This search aimed to find the biaxial strain in the (001) plane that brings the Debye temperature of BN (zinc blende) to 1933 K, within 4 K. All runs used PBEsol in Quantum ESPRESSO. The possible settings were -4.5, -3, -1.5 and 0 %, and runs were restricted to these.

We started at 0 %, which gave 1901 K.

After the first run at the end of the range gave too low a value, the only settings left were on one side of it. We ran -1.5 % next. The result was 1934 K. This was within the tolerance, so the search ended after two runs.